## Which of the crystals that contain tantalum has the formation energy we want

Here we have 12 crystals that contain tantalum, and we want the one whose formation energy is -0.4273 eV/atom, within 0.0500 eV/atom. We'll compute formation energy candidate by candidate with PET-MAD-S 1.6 in UPET. We already have the mean atomic mass for every candidate, listed below.

```
candidate     structure  mean atomic mass (u)
TaSiGe2            P3m1                    89
TaWGe              P3m1                   146
Ta2W3              Fmmm                   183
TaNbC              P31m                    95
ZrTa2Au            Ama2                   163
Ta3Al2C5           C2/m                    66
TaWC2              P3m1                    97
ZrTi2Ta2N5          R3m                    62
TaWMo2Si4Ge4       Imm2                    80
TaNb4C4N           Amm2                    61
TaMoAs2          P2_1/m                   107
TaAl2WN4           P3m1                    59
```

So to pick the next candidate, we lean on what earlier results show for crystals that contain tantalum: those with a higher mean atomic mass mostly have a higher formation energy.

We start with Ta2W3, and its formation energy comes out at -0.0512 eV/atom. The value being too high, the search turns to ZrTa2Au, which has a lower mean atomic mass (163 u). Its calculated value is -0.1293 eV/atom. Fitting a straight line through the last two results, we'd want a mean atomic mass of roughly 87 u. TaSiGe2 comes closest among the rest at 89 u. It gives 0.5774 eV/atom. So TaSiGe2 took us further from the target, even though mean atomic mass said otherwise. Mean atomic mass is only a rough guide, and the search continues. Since the result is above the target, we pick TaAl2WN4 with its lower mean atomic mass of 59 u. That gives -0.9536 eV/atom. A straight line through the last two results puts the target at a mean atomic mass of about 69 u. The closest remaining candidate is Ta3Al2C5, at 66 u, and it gives -0.4225 eV/atom. This crystal fits, and the search ends after five runs.